The task is to pick, from 12 crystals that contain phosphorus, a crystal with a formation energy of -0.21 eV/atom within 0.02 eV/atom. We calculate the formation energy with PBEsol+D3(BJ) in SIESTA, one candidate at a time.

We begin from the volume per atom of each candidate, known from earlier calculations and shown in the table below.

```json
[
  {"candidate": "In5As2P3", "structure": "I-4m2", "volume per atom (Å³)": 26.215},
  {"candidate": "Al5As4P", "structure": "R3m", "volume per atom (Å³)": 22.200},
  {"candidate": "Al4GaAs3P2", "structure": "I-4m2", "volume per atom (Å³)": 21.672},
  {"candidate": "Al5As2P3", "structure": "I-4m2", "volume per atom (Å³)": 21.173},
  {"candidate": "Ga3As2P", "structure": "Imm2", "volume per atom (Å³)": 21.625},
  {"candidate": "AlInSbP", "structure": "P-4m2", "volume per atom (Å³)": 26.619},
  {"candidate": "In2PBr", "structure": "Pmn2_1", "volume per atom (Å³)": 25.352},
  {"candidate": "Mg2SiPbP4", "structure": "I-4", "volume per atom (Å³)": 23.088},
  {"candidate": "Al4Sb2AsP", "structure": "Pm", "volume per atom (Å³)": 24.834},
  {"candidate": "MgPbP2", "structure": "I-42d", "volume per atom (Å³)": 25.872},
  {"candidate": "AlIn2P3", "structure": "P3m1", "volume per atom (Å³)": 23.437},
  {"candidate": "In3P2N", "structure": "P3m1", "volume per atom (Å³)": 21.766}
]
```

Earlier results for crystals that contain phosphorus show that those with a larger volume per atom mostly have a higher formation energy. This guides the choice of the next candidate.

We begin with Al5As2P3, which gives -0.45 eV/atom.

The result is too low. Following the rule of thumb, we pick Al4Sb2AsP, which has a larger volume per atom of 24.834 Å³, and obtain -0.21 eV/atom.

It matches the target of -0.21 eV/atom, and the search stops with this crystal.